WO3 (ReO3 type): band gap controlled by share of W replaced by Mo

We look for the share of W replaced by Mo that brings the band gap of WO3 (ReO3 type) to 0.499 eV, within 0.040 eV, using r2SCAN calculations in the unnamed plane-wave code. Only the settings 0, 25, 50, 75 and 100 % are available for runs.

A first run at 0 % yields 0.940 eV.

An extreme setting was tried first, and its value is too high. The search therefore moves to the remaining side, starting with 50 %, which yields 0.513 eV.

This lies within the tolerance of the target, so no further run is needed. Total: two runs.